The aim is to find, among 10 crystals of space group Pm-3m, a crystal whose longitudinal speed of sound is 6.270 km/s within 0.200 km/s. Each candidate is calculated in turn with PBE in VASP. For all candidates, the mean atomic mass is known in advance, as listed below.

| candidate | mean atomic mass (u) |
|---|---|
| Cu4Br3Cl | 66 |
| BaPb3Se4 | 134 |
| Sc3PbC | 71 |
| K8Se3S | 48 |
| Pb4SeS3 | 125 |
| Nb3MoN4 | 54 |
| Hf3NbN4 | 86 |
| ScAl3N4 | 23 |
| ScGa3N4 | 39 |
| ScIn3N4 | 56 |

The choice of candidates is guided by earlier results for crystals of space group Pm-3m. In these, the longitudinal speed of sound is mostly lower when the mean atomic mass is higher. The first candidate is ScAl3N4, with a longitudinal speed of sound of 10.842 km/s. The result is above the target. A higher mean atomic mass is chosen next: Hf3NbN4, with 86 u, which gives 6.212 km/s. This crystal is the one that was sought. Its value matches the target of 6.270 km/s within the tolerance.